Adjustment of strain along [110] under uniaxial stress to reach the required volume per atom of MgO (rock salt)

For MgO (rock salt), the strain along [110] under uniaxial stress is varied until the volume per atom equals 9.26 Å³ within 0.01 Å³. Each run is a PBE+D3(BJ) calculation in Quantum ESPRESSO. Calculations can be carried out for -1.5, -0.75, 0, +0.75 and +1.5 % only, and at no other setting.

Starting at 0 %, the calculation gives 9.31 Å³. The current value is too high. Since stretching a crystal usually gives it more volume, the next run uses -1.5 %. It gives 9.22 Å³. From a straight line through the two latest results, the target falls at roughly -0.83 %. The closest available setting is -0.75 %. It yields 9.26 Å³. This satisfies the tolerance, so no further runs are needed. Total: three runs.